A crystal with a wanted mean nearest-neighbour distance among crystals of space group I4/mmm that contain tantalum

Problem: which of 11 crystals of space group I4/mmm that contain tantalum has a mean nearest-neighbour distance of 3.07 Å, within 0.03 Å? The mean nearest-neighbour distance is calculated for one candidate at a time with PET-MAD-S 1.6 in UPET. The candidates, with their known mean atomic mass, are:

```
candidate   mean atomic mass (u)
Ta2Se5                     108.1
Ta2V3CN4                    58.3
Hf6Ta                      178.8
HfTa2NbC4                   85.2
Ta4CN2                     109.1
Zr2Ta3C5                    78.5
Ta2S5                       74.6
Ta2O5                       63.1
TaPd8                      114.7
Ta2VC3                      74.8
Ta2NbMo2C5                  70.7
```

Among crystals of space group I4/mmm that contain tantalum, earlier results show that the mean nearest-neighbour distance is mostly larger where the mean atomic mass is higher. This rule guides the search.

1. We begin with Ta2S5 and obtain 2.32 Å.
2. As the value falls short of the target, the next candidate should have a higher mean atomic mass. This is Hf6Ta, at 178.8 u, which gives 3.06 Å.

That result matches the target of 3.07 Å, and the search stops after two runs.